The task is to find the pressure at which the mean nearest-neighbour distance of Sn (diamond) reaches 2.803 Å, within 0.002 Å. We answer this with GFN1-xTB calculations in tblite. In this workflow the setting can take the values 0, 0.5, 1 and 2 GPa and nothing in between.

Our first setting is 0 GPa. The result is 2.818 Å. The next run uses 1 GPa. It was chosen because the value so far is too high and because pressure usually brings the atoms closer together. The result is 2.802 Å. The result is within the tolerance, which ends the search.